Finding the biaxial strain in the (001) plane that gives HfTi2TaO8 (Pmmm) a chosen strain normal to the plane

What biaxial strain in the (001) plane brings the strain normal to the plane of HfTi2TaO8 (Pmmm) to 0.30 %? We accept anything within 0.07 % and find it with CHGNet 0.3.0 calculations in the chgnet package. The list of possible settings is short: -1, -0.5, +0.5 and +1 %. Nothing outside that list can be run.

At +1 %, our first calculation comes out at -0.62 %. The value so far is too low. We know that a crystal that is stretched in a plane usually gets thinner across it, so the next setting should be on the side this points to. That is -0.5 %, and it gives 0.35 %. That is within the tolerance of the target, so the search ends here. Between the runs, we can interpolate: exactly 0.30 % would come at about -0.423 %.